Finding a target volume per atom for GaP (zinc blende) by varying the pressure

We want to find the pressure at which GaP (zinc blende) has a volume per atom of 19.22 Å³, allowing 0.10 Å³ either way. Each run is a calculation with PBE in the unnamed plane-wave code. Runs are available at -2, -1, 0, 3 and 7.5 GPa and at no other settings.

A first calculation at 0 GPa yields 20.87 Å³.

The result is too high, and pressure lowers the volume per atom. Following that, we choose 7.5 GPa for the next run and obtain 19.23 Å³. This result is close enough to the target, so the search stops after two runs.